This section seeks the biaxial strain in the (001) plane that brings the density of FeCo2NiB2 (Cm) to 8.033 g/cm³ within 0.010 g/cm³, using a series of PBE calculations in Quantum ESPRESSO. The set of settings at which calculations were possible is limited to -1, 0, +1 and +2 %.

The starting point is +2 %, for which the calculation returns 7.805 g/cm³. At this stage the result is too low. It is known that stretching a crystal usually lowers its density, and the search therefore moves to 0 %. This setting gives 7.959 g/cm³. A straight line through the last two results reaches the target at about -1.0 %. The nearest available setting is -1 %, which gives 8.034 g/cm³. This value meets the target of 8.033 g/cm³ within the tolerance, so no further runs are required.

The following table gathers the runs described in this section, listed in the order in which they were performed.

```
strain (%)  density (g/cm³)
2                     7.805
0                     7.959
-1                    8.034
```